Task: search 13 crystals of space group Cm for a shear modulus of 29 GPa within 1 GPa, running SevenNet-0 in SevenNet for one candidate at a time. Start from mean nearest-neighbour distance, known for each candidate from earlier calculations.

```
candidate	mean nearest-neighbour distance (Å)
Be4SiGe3As4P4	2.2388
La2LuY3O9	2.2839
Al5InSbAs4P	2.4676
Hg2SeS	2.6357
Co2CuRu	2.5075
LaGdY10	3.5780
Hf2TiVO8	1.9146
In6SbAs4P	2.6521
TaNbAs2P2	2.5408
Mg3HgS4	2.4819
Si5C7	1.7192
Al2In3AsP4	2.4572
Sc2InBiO6	2.1149
```

Guide: in earlier results for crystals of space group Cm, the shear modulus is mostly lower where the mean nearest-neighbour distance is larger. We start with In6SbAs4P: 15 GPa. Since the value is too low, Al2In3AsP4 follows, its mean nearest-neighbour distance being smaller at 2.4572 Å. It yields 29 GPa. Its value matches 29 GPa within the tolerance, so this is the crystal looked for.